At which biaxial strain in the (001) plane does the density of Co2NiPdGe4 (Pm) reach 8.772 g/cm³, within 0.009 g/cm³? Calculations with PBEsol in the unnamed plane-wave code answer this. Values are available at -0.75, 0, +0.75 and +1.5 %. Other settings have no entries.

We start at -0.75 %. This gives 8.832 g/cm³.

Because stretching a crystal usually lowers its density, a value that is too high calls for a move to 0 %. The run with 0 % gives 8.772 g/cm³. The result is within the tolerance, so no further run is needed.